The aim is to find the thickness of a hydrogen-capped film with (11-20) faces at which the minimum direct gap of Si (P6_3/mmc) comes to 2.40 eV, within 0.10 eV, using GLLB-SC calculations in GPAW. The crystal structures had been relaxed with PBEsol before these calculations. The accessible settings are limited to 3.8, 5.7, 7.7 and 9.6 Å, and no intermediate values can be run.

Starting at 3.8 Å, the result is 4.94 eV.

With the first run at the end of the available range and its result too high, all remaining candidates lie on one side. 7.7 Å is tried next and gives 2.96 eV.

A run further on, at 9.6 Å, follows because the last step went the right way but stopped short. It gives 2.45 eV.

Here the result falls within the tolerance, which concludes the search.